# The minimum direct gap of Ga5InN6 (Cm) as a function of strain along [100] under uniaxial stress

This section follows a search for the strain along [100] under uniaxial stress at which the minimum direct gap of Ga5InN6 (Cm) equals 2.29 eV within 0.01 eV, using GLLB-SC in GPAW. The crystal structures used here had been relaxed beforehand with PBEsol. Runs exist for 0, +1, +2 and +3 % and for no other settings, so the question has to be answered on this grid.

The first run, at +2 %, gives 2.21 eV. We are below the target, and with only one run the way forward is not clear. At 0 % the value is 2.36 eV. A straight line through the last two runs reaches the target at about +0.9 %. The nearest setting available is +1 %, which gives 2.29 eV. With this value inside the tolerance, the search is complete after three runs.

For reference, the runs described in this section are gathered below, listed in the order in which they were performed.

\begin{tabular}{lr}
\hline
strain (\%) & minimum direct gap (eV) \\
\hline
2 & 2.21 \\
0 & 2.36 \\
1 & 2.29 \\
\hline
\end{tabular}